# Screening crystals that contain oxygen for a chosen value of elastic constant C11

The task is to find which of 12 crystals that contain oxygen has an elastic constant C11 of 356.6 GPa, within 10.0 GPa. The elastic constant C11 is calculated for one candidate at a time, with MACE-MPA-0 in MACE. Each candidate has already had its formation energy calculated, and these earlier results are summarised below.

| candidate | structure | formation energy (eV/atom) |
|---|---|---|
| CaZn5O6 | P31m | -1.8022 |
| LaRuBi2O6 | R3 | -1.7184 |
| SrAl2SnO6 | P4/mmm | -2.4318 |
| InAg3O2 | R-3m | -0.2857 |
| Sr3Ti2RuO9 | P-3m1 | -2.8411 |
| In2CO | P4/mmm | -0.0173 |
| LiTaO2 | P6_3/mmc | -2.4217 |
| Ba4NaBi3O | I4/mcm | -1.2530 |
| SrPbO3 | cubic perovskite | -1.7689 |
| ZnO | wurtzite | -1.5715 |
| Zr3Hf2O10 | I4/mmm | -3.5341 |
| CaO | rock salt | -3.0957 |

For crystals that contain oxygen, earlier results indicate that the formation energy and the elastic constant C11 mostly move in opposite directions, with a higher formation energy going with a lower elastic constant C11. We let this guide the search.

SrAl2SnO6 is calculated first, and its elastic constant C11 is 218.4 GPa. The value is too low. A lower formation energy should help, so we take Zr3Hf2O10, whose formation energy is -3.5341 eV/atom, and obtain 354.7 GPa. This is the crystal we were looking for, so the search ends here after two runs.